Using Stillinger-Weber in LAMMPS 22 Jul 2025, I calculated the longitudinal speed of sound for one candidate at a time, to find which of 11 crystals of four elements reaches 3.08 km/s within 0.08 km/s.

Below is the mean atomic mass of every candidate, which did not need to be calculated:

```
candidate,structure,mean atomic mass (u)
Hg4Te2SeS,R3m,146
Zn2HgTe2Se,P3m1,111
Zn2Cd3TeSe4,Cm,91
Zn3Cd3Te4S2,Pm,92
ZnCd4Te3Se2,Imm2,106
Cd6TeSeS4,C222,84
Zn2Cd2SeS3,R3m,66
Zn4CdHgS6,Pm,64
Zn4TeSe2S,P-42m,72
Cd4TeSeS2,Pmm2,90
Cd2Hg3Te3Se2,Cm,137
```

Among crystals of four elements, a higher mean atomic mass has mostly gone together with a lower longitudinal speed of sound in earlier results, and this guided the search.

I began with Cd4TeSeS2, whose longitudinal speed of sound came out as 4.20 km/s.

As the value was too high, I moved to Cd2Hg3Te3Se2, whose mean atomic mass of 137 u is higher. It gave 3.12 km/s.

This crystal is therefore the one sought, found after two runs.